Calculations with r2SCAN in VASP serve to find the biaxial strain in the (100) plane at which the mean nearest-neighbour distance of Zr2Hf3N5 (Immm) equals 2.225 Å within 0.002 Å. Calculations are available only at -2, -1, 0, +1 and +2 %.

Starting at 0 %, the result is 2.256 Å. Since stretching a crystal usually moves its atoms apart and the present value is too high, -2 % is the natural next setting. It yields 2.226 Å. This is close enough to the target, and two runs suffice.